For RbCr5S8 (C2/m), we searched for the biaxial strain in the (001) plane at which the volume per atom equals 18.429 Å³ to within 0.020 Å³, using PBEsol as implemented in Quantum ESPRESSO 7.5. Only the settings 0, +0.5, +1 and +1.5 % are accessible in these calculations.

The first run, at 0 %, gives 18.137 Å³. Our value is too low. We know that stretching a crystal usually gives it more volume, so the next setting to try is +0.5 %, and it yields 18.244 Å³. A straight line through the last two runs reaches the target at about +1.36 %. The nearest available setting is +1.5 %, which gives 18.471 Å³. The target therefore lies between the results at +0.5 % and +1.5 %, so the next run is at +1 %, between the two. It gives 18.356 Å³. Settings +1 % and +1.5 % are adjacent, and their results enclose the target of 18.429 Å³. Neither is close enough, however. The best available choice is +1.5 %, which gives 18.471 Å³. Drawing a straight line between the two results, one would expect the target near +1.32 %.

To make the procedure easier to follow, the runs described above are listed here in the order they were made.

```
strain (%)  volume per atom (Å³)
0                         18.137
0.5                       18.244
1.5                       18.471
1                         18.356
```